## Matching a prescribed maximum zone-centre phonon frequency without LO shift within a set of crystals of space group P4/mmm that contain platinum

Which of 9 crystals of space group P4/mmm that contain platinum has a maximum zone-centre phonon frequency without LO shift of 230.8 cm⁻¹, within 10.0 cm⁻¹, is settled here by calculating the candidates one after another with SevenNet-0 in SevenNet 0.13.0.

Listed below is the mean atomic mass of each candidate, which is already known.

| candidate | mean atomic mass (u) |
|---|---|
| Pt8Bi2Te | 191.47 |
| Mn6PtRuN2 | 65.38 |
| Mn2FePt | 90.20 |
| Mn5Ni4Pt | 70.45 |
| Fe5Ni2Pt3 | 98.19 |
| La2PtSiO6 | 59.70 |
| NiPt | 126.89 |
| NiPt2W | 158.17 |
| FeHgPt2 | 161.65 |

For crystals of space group P4/mmm that contain platinum, earlier results indicate that a higher mean atomic mass usually comes with a lower maximum zone-centre phonon frequency without LO shift. The search uses this as a guide.

Starting with Mn6PtRuN2, the calculation gives 485.4 cm⁻¹.

The result is too high, so the next candidate should have a higher mean atomic mass: NiPt, at 126.89 u, which gives 221.3 cm⁻¹.

With this result inside the tolerance, the search among crystals ends after two runs.